### Which strain along [111] under uniaxial stress gives ZnIn2O4 (spinel) the wanted density

The task was to set the strain along [111] under uniaxial stress so that ZnIn2O4 (spinel) had a density of 6.37 g/cm³, within 0.01 g/cm³. Calculations with PBE in VASP answered it. Runs were possible only at -1, 0, +1 and +2 %.

A first run at 0 % came out at 6.43 g/cm³.

We had a value that was too high. The physics was clear: stretching a crystal usually lowers its density. So +1 % came next. Its result was 6.40 g/cm³.

Fitting a straight line to the last two points gave about +2.0 %. At +2 %, the nearest available setting, the value was 6.37 g/cm³.

That fell within the tolerance. No further run was needed.